## Finding the shear strain between [1-100] and [0001] that gives AlGa2N3 (P3m1) a chosen band gap

At what shear strain between [1-100] and [0001] does the band gap of AlGa2N3 (P3m1) come to 4.040 eV, give or take 0.009 eV? This search answers the question with PBE0@PBE calculations run in GPAW. The crystal structures used here had been relaxed beforehand with PBE. Runs are available at 0, +2.25, +4.5 and +6.75 % and at no other settings.

We begin at 0 % and obtain 4.073 eV. With the first run at a limit of the range and its value too high, the remaining choices all lie on one side. The run at +4.5 % yields 3.981 eV. Fitting a straight line through the last two runs, we expect the target near +1.6 %. The closest setting available is +2.25 %, and there the result is 4.042 eV. With this result inside the tolerance, we stop after three runs.